The task is to pick, from 10 indium-doped crystals, a crystal whose substitution energy is 6.27 eV, within 0.30 eV. The substitution energy is computed with r2SCAN in the unnamed code, one candidate after another. Earlier calculations give the distance to the site's neighbours for every candidate, listed below.

```
candidate   crystal structure                      defect  mean distance to neighbours (Å)
FeGe                    P2_13  In-doped, cell of 32 atoms                           2.7996
MgZnSiO4                 Imma  In-doped, cell of 56 atoms                           2.1548
K2GeSnSb2                P3m1  In-doped, cell of 48 atoms                           2.9114
Y2ZnPt                 P4/mmm  In-doped, cell of 32 atoms                           3.3173
NaTi2BiO6                  R3  In-doped, cell of 40 atoms                           2.0930
Cs2TeCl6                Fm-3m  In-doped, cell of 36 atoms                           2.5384
ReMoTe2S2                Imm2  In-doped, cell of 24 atoms                           2.6476
Mg2SiO4                 P-3m1  In-doped, cell of 42 atoms                           2.0356
GeSe2                   I-42d  In-doped, cell of 48 atoms                           2.5888
Zn3Cd2Se4S                R3m  In-doped, cell of 40 atoms                           2.6096
```

In indium-doped crystals, the distance to the site's neighbours and substitution energy have tended to move in opposite directions in earlier results: a larger distance to the site's neighbours mostly means a lower substitution energy. That guides the search.

The first candidate is In-doped Mg2SiO4, with a substitution energy of 7.74 eV. That is too high, so the next candidate should have a larger distance to the site's neighbours: In-doped MgZnSiO4, with 2.1548 Å. It gives 4.50 eV. Drawing a straight line through the last two points, the target corresponds to a distance to the site's neighbours near 2.0897 Å. The nearest remaining crystal is In-doped NaTi2BiO6 (2.0930 Å), which gives 6.67 eV. At this point there is nothing left to try. The rule we used, together with the values already in hand, puts the distance to the site's neighbours of the wanted crystal between 2.0930 Å and 2.1548 Å, with 6.27 eV as the aim. None of the untried candidates has a value in that range. For reference, In-doped NaTi2BiO6 came closest at 6.67 eV.